# Candidates for a given density among crystals of space group R3m that contain nitrogen

The question addressed is which of 13 crystals of space group R3m that contain nitrogen has a density of 13.7 g/cm³, within 0.3 g/cm³. The density is calculated one candidate at a time with MACE-MPA-0 in MACE 0.3.16. Known values of the mean atomic mass are available for every candidate, as listed here.

| candidate | mean atomic mass (u) |
|---|---|
| HfTi4Al2N7 | 37 |
| Hf3N2 | 113 |
| CdGeN2 | 53 |
| MgSiN2 | 20 |
| ZrMoCN | 53 |
| Ga7SbAs3N3 | 63 |
| Al5As2P2N | 36 |
| AlInAsN | 58 |
| AlB4N5 | 14 |
| Al4Ga4As3PN4 | 44 |
| TiTaCN | 64 |
| AlIn3N4 | 53 |
| Ga4AsP2N | 54 |

The selection is guided by a trend seen in earlier results for crystals of space group R3m that contain nitrogen: where the mean atomic mass is higher, the density is mostly higher as well. A first calculation was made for Al5As2P2N, giving 3.1 g/cm³. The value is too low. The search moves to a higher mean atomic mass. For Hf3N2, with 113 u, the result is 13.5 g/cm³. Since this crystal meets the target, it is taken as the result of the search, which required two runs.